Finding the share of Y replaced by In that gives YCuO2 (R-3m) a chosen band gap

The task is to find the share of Y replaced by In at which the band gap of YCuO2 (R-3m) reaches 0.31 eV, within 0.10 eV. Calculations with PBEsol in VASP answer it. Only 0, 33.3, 66.7 and 100 % can be used. Other settings are not available for runs.

The first run is at 33.3 %. It gives 1.88 eV. The value is above the target. One run does not show which way to go. So a second run is made at 100 %, giving 0.36 eV. That is close enough to 0.31 eV. No further runs are needed.